**Search over biaxial strain in the (010) plane for a target band gap of AlIn2As3 (Cc)**

Using PBEsol in VASP, I searched for the biaxial strain in the (010) plane at which AlIn2As3 (Cc) has a band gap of 0.346 eV, within 0.008 eV. Only the settings -2, -1, 0 and +1 % are open to calculation here.

A first calculation at -1 % gives 0.369 eV. The value is too high. With a single run the direction is not yet clear, so I tried +1 % next, which gives 0.212 eV. The target lies between the results at -1 % and +1 %, so I ran 0 %, which lies between them. It gives 0.341 eV. The result meets the target of 0.346 eV within the tolerance, so the search ends after three runs.